### Finding the biaxial strain in the (010) plane that gives Ga2InAs3 (Imm2) a target mean nearest-neighbour distance

I wanted to find the biaxial strain in the (010) plane at which the mean nearest-neighbour distance of Ga2InAs3 (Imm2) reaches 2.475 Å, within 0.001 Å, using GFN1-xTB calculations in tblite. The available settings are limited to -0.5, 0, +0.5 and +1 %, and I have no runs at any other value.

At +1 %, the first result was 2.478 Å. So far the result is too high. It is known that stretching a crystal usually moves its atoms apart. On that basis I continued with 0 %, which gave 2.472 Å. The linear estimate from the two latest runs is +0.50 %. Taking the nearest setting, +0.5 %, I obtained 2.475 Å. The result lies within the tolerance of the target, so no further runs are needed.